**Finding the biaxial strain in the (001) plane at which Si2GeO6 (C222) reaches a target density**

The question addressed here is the biaxial strain in the (001) plane needed for the density of Si2GeO6 (C222) to reach 2.769 g/cm³ within 0.005 g/cm³. It is answered by PBEsol calculations run in GPAW 26.7.0. Calculations are available only at -2.4, -1.2, 0, +1.2 and +2.4 %.

A first calculation at −2.4 % yields 2.846 g/cm³.
It is known that stretching a crystal usually lowers its density. Given a result that is too high, the search continued with −1.2 %, which gave 2.817 g/cm³.
From a linear estimate through the last two points, the target lies at about +0.8 %. The next run therefore uses +1.2 % and gives 2.767 g/cm³.
With this result inside the tolerance, the search is complete.